Pressure required for a target density in SrTiO3 (cubic perovskite)

For SrTiO3 (cubic perovskite), runs with rigid-ion Morse in LAMMPS were used to locate the pressure that gives a density of 5.05 g/cm³ ± 0.01 g/cm³. The search is restricted to the computed settings, namely 0, 2, 4 and 6 GPa.

The first run, at 4 GPa, gives 5.16 g/cm³. As pressure raises the density, and the value obtained so far was too high, the search continued with 2 GPa. The result was 5.11 g/cm³. A linear estimate from the last two results places the target near −0.4 GPa. The closest setting, 0 GPa, gives 5.05 g/cm³. This value lies within the tolerance of the target, and the search stops after three runs.